Finding the pressure that gives Nb2AlC (P6_3/mmc) a chosen volume per atom

Wanted is the pressure at which the volume per atom of Nb2AlC (P6_3/mmc) comes to 14.1 Å³, give or take 0.1 Å³. The answer comes from calculations with PET-MAD-S 1.6 in UPET. Results can be obtained at 0, 3, 6 and 12 GPa only.

At 3 GPa, the first calculation gives 14.3 Å³. So far the value is too high. It is known that pressure lowers the volume per atom. This points to 6 GPa as the next setting. The result is 14.1 Å³. The result is close enough to the target. No further runs are needed.